Which of the 12 crystals that contain calcium has a minimum direct gap of 3.3 eV, within 0.1 eV, is found by calculating candidates in turn with LDA in CP2K. The geometries come from an earlier relaxation with PBEsol.

For each candidate, the mean atomic mass is already available:

| candidate | structure | mean atomic mass (u) |
|---|---|---|
| CaH12Br2O6 | P321 | 15 |
| Ca2SiO4 | Pnma | 25 |
| Ca3BiPO8 | R3m | 38 |
| CaMoO4 | I4_1/a | 33 |
| Ca3SbPO8 | R3m | 31 |
| Ca3ZnO4 | P4/mmm | 31 |
| Rb2CaH4 | I4/mmm | 31 |
| CaMoS4 | I4_1/a | 44 |
| Ca2SbCl | P3m1 | 59 |
| CaCdC2O6 | R-3 | 27 |
| CaH12Cl2O6 | P321 | 10 |
| CaZr2PbO6 | P4/mmm | 53 |

The choice is guided by earlier results for crystals that contain calcium: in these, a higher mean atomic mass mostly comes with a smaller minimum direct gap.

First candidate: CaCdC2O6, with 4.2 eV. Since the value exceeds the target, we move to a higher mean atomic mass and take Ca3BiPO8, whose mean atomic mass is 38 u. The result is 1.5 eV. To raise the result, Ca3SbPO8 is taken next, with a lower mean atomic mass of 31 u. It gives 3.3 eV. With 3.3 eV, Ca3SbPO8 fulfils the condition after three runs.